This search looks for the biaxial strain in the (100) plane at which the in-plane stress of P2Se5 (Fdd2) comes to 0.28 GPa, within 0.06 GPa. Each run uses optB88-vdW in CP2K. Only the values -2.4, -1.2, +1.2 and +2.4 % can be sampled in the calculations.

The starting point is -1.2 %. It gives -0.32 GPa. The value is too low at this point. We moved to +1.2 %, since more stretching needs more tensile stress. The new value is 0.24 GPa. This meets the target of 0.28 GPa within the tolerance. The search ends.